Which of 11 crystals of space group P3m1 has a mean nearest-neighbour distance of 2.704 Å, within 0.030 Å? Candidates are calculated one at a time, using SevenNet-0 in SevenNet.

The table below gives the known mean atomic mass of each candidate.

| candidate | mean atomic mass (u) |
|---|---|
| MgZn3S4 | 43.6 |
| Zn6Hg2SeS7 | 68.6 |
| Cd2SeS | 84.0 |
| Zn5Cd2CuO8 | 46.5 |
| In3TlN4 | 75.6 |
| Si2SnC3 | 35.2 |
| YBiO3 | 69.2 |
| MgCu3O4 | 34.9 |
| KAlTe2 | 80.3 |
| Ga3Sb2P | 80.6 |
| Al2Ga3InSb6 | 92.4 |

For crystals of space group P3m1, mean atomic mass and mean nearest-neighbour distance tend to rise together. Earlier results show a higher mean atomic mass mostly paired with a larger mean nearest-neighbour distance. This steers the choice.

The first candidate is MgZn3S4. Its mean nearest-neighbour distance comes out at 2.368 Å. The value lies below the target. A candidate with a higher mean atomic mass is needed. Zn6Hg2SeS7, at 68.6 u, gives 2.389 Å. The result falls short of the target. So the search moves to a higher mean atomic mass, picking Al2Ga3InSb6 (92.4 u). The result is 2.707 Å. This crystal fits the requirement. No further candidates are needed.